Calculations with PBE0@PBE, performed in GPAW 26.7.0, are used to find the biaxial strain in the (001) plane at which Si2GeN4 (Pm) has a minimum direct gap of 5.835 eV, allowing a deviation of 0.010 eV. The crystal structures were relaxed beforehand with a different method, PBE. Calculations are available only at the settings -0.8, 0, +0.8 and +1.6 %.

The initial run is made at 0 % and gives 5.913 eV. The value is above the target, and one result alone does not indicate the direction to go. A second run at +0.8 % gives 5.835 eV. The result falls within the tolerance, which ends the search after two runs.